The task is to find the thickness of a film with (10-10) faces at which the work function of CsC8 (P6/mmm) reaches 4.21 eV, within 0.07 eV, using PBEsol calculations in Quantum ESPRESSO 7.5. Runs are possible at 4.3, 8.6, 12.9 and 17.2 Å only, so the answer has to be one of these settings.

The first run, at 8.6 Å, gives 2.90 eV.

This is too low, and one run does not show which way to go, so a second run is made at 12.9 Å. It gives 2.88 eV.

The last step went the wrong way, so the next run is at 4.3 Å, on the other side. It gives 4.20 eV.

With this value inside the tolerance, the search stops after three runs.